Aim: find the strain along [010] under uniaxial stress at which YTaPb2O6 (Amm2) has a density of 7.93 g/cm³, within 0.01 g/cm³, using PBE in the unnamed plane-wave code. The only available settings are 0, +1.5, +3 and +4.5 %.

A first run at 0 % yields 8.00 g/cm³. The current result is too high. This points to +3 %, because stretching a crystal usually lowers its density, and the run at +3 % gives 7.86 g/cm³. From the last two runs, a straight line points to about +1.5 %. Running at the nearest setting, +1.5 %, gives 7.93 g/cm³. The result is within tolerance, which ends the search after three runs.